Adjustment of pressure to reach a prescribed lattice parameter c for Co2CuPtO4 (P2/c)

For Co2CuPtO4 (P2/c), the pressure giving a lattice parameter c of 4.8617 Å within 0.0030 Å is located with r2SCAN calculations in VASP. The settings available for runs are limited to 0, 2, 4 and 6 GPa.

The calculation at 0 GPa yields 4.8804 Å. It is known that pressure usually shortens the lattice parameters. With the current value too high, 4 GPa was therefore chosen next, and 4.8454 Å was obtained. A straight line through the last two runs reaches the target at about 2.1 GPa. The nearest available setting is 2 GPa, which gives 4.8627 Å. With this, 4.8617 Å is matched within the tolerance after three runs, and the search is closed.